**Worked solution: a target change in volume per atom among point defects in crystals that contain molybdenum**

The task is to pick from 10 point defects in crystals that contain molybdenum one whose change in volume per atom is −0.76 %, to within 0.10 %. I run rVV10 calculations in the unnamed plane-wave code for one candidate after another. Here is the distance to the site's neighbours of each candidate as known from earlier calculations.

```
candidate   crystal structure                      defect  mean distance to neighbours (Å)
NbMoTe2Se2              P-6m2  Ta-doped, cell of 24 atoms                             2.64
Mo4Te4Se3S               P3m1  As-doped, cell of 36 atoms                             2.58
WMoS4                   P-6m2   I-doped, cell of 24 atoms                             2.85
WMo3Te7Se                P3m1   P-doped, cell of 48 atoms                             2.42
NbMoSe4                  Pmma                      25% Fe                             2.49
WMoTeSe3                   Cm  Sb-doped, cell of 24 atoms                             2.80
WMo3Te4Se4               P3m1  Bi-doped, cell of 36 atoms                             2.92
ZrMoSe4                 P-6m2  Te-doped, cell of 24 atoms                             2.92
MoCl3                    C2/m  Se-doped, cell of 32 atoms                             2.41
TaWMoS6                  P3m1   N-doped, cell of 36 atoms                             2.04
```

In earlier results for point defects in crystals that contain molybdenum, the change in volume per atom is mostly larger when the distance to the site's neighbours is larger. This tells me which candidate to try.

First I calculate Se-doped MoCl3: 0.72 %. Too high. I move to a smaller distance to the site's neighbours and choose N-doped TaWMoS6 (2.04 Å), which gives −0.81 %. With this I have found the crystal for the target of −0.76 % after two runs.